The aim is to find the biaxial strain in the (001) plane at which the volume per atom of ZrHf2NbO8 (Pmm2) equals 11.09 Å³ to within 0.03 Å³. Calculations were performed with PBEsol in VASP. Within this data set, the setting takes the values -2, -1, 0, +1 and +2 % only.

A first run was made at +1 %. It gives 10.91 Å³. The value obtained so far is too low, and stretching a crystal usually gives it more volume. The search therefore moved to +2 %, where the result is 11.08 Å³. The result agrees with the target of 11.09 Å³ within the tolerance, so no further runs were made.